### Searching crystals that contain bromine for a chosen density

We have 12 crystals that contain bromine and want one with a density of 4.1 g/cm³, within 0.1 g/cm³. The density is calculated for one candidate at a time, with MACE-MPA-0 using MACE. Each candidate's mean atomic mass is known in advance. The values are as follows.

| candidate | mean atomic mass (u) |
|---|---|
| RbKIBr (P4/mmm) | 83 |
| KCaIBr2 (Pmma) | 73 |
| CaCdAsBr (P-6m2) | 77 |
| SrCaBr4 (R-3m) | 75 |
| Tl2BrCl (P4/mmm) | 131 |
| Cs2Sr2Br3Cl3 (P-4m2) | 79 |
| La2Te2BrCl (Pmc2_1) | 108 |
| CsCaBr3 (cubic perovskite) | 83 |
| KBr (rock salt) | 60 |
| Na3CuBr4 (P-43m) | 57 |
| Cu3IBr2 (P-3m1) | 80 |
| CsGeBr3 (cubic perovskite) | 89 |

For crystals that contain bromine, a higher mean atomic mass has mostly gone together with a higher density in earlier results. We use this to decide which candidate to try.

1. For the first candidate, Na3CuBr4, the density is 2.9 g/cm³.
2. As the value falls short of the target, a crystal with a higher mean atomic mass is chosen next. This is KCaIBr2, at 73 u, and the result is 3.0 g/cm³.
3. Below the target: a higher mean atomic mass is needed, and RbKIBr, at 83 u, gives 3.1 g/cm³.
4. That is too low, so the next candidate should have a higher mean atomic mass: CsGeBr3, at 89 u. It gives 4.1 g/cm³.

That is close enough to 4.1 g/cm³, and the search ends with this crystal.